Sought is the biaxial strain in the (001) plane at which Sr2MgCd3Bi2Sb2 (Cm) has an in-plane stress of 0.51 GPa (within 0.10 GPa). Calculations with PBEsol in the unnamed code are used for this. The runs are restricted to -1.6, -0.8, +0.8 and +1.6 %.

At -0.8 %, a value of -0.50 GPa is found in the first run.

Because more stretching needs more tensile stress, a value that is too low indicates on which side the next setting should lie. The setting +0.8 % was taken and yielded 0.48 GPa.

This result is accepted, as it falls within the tolerance of the target. The search required two runs.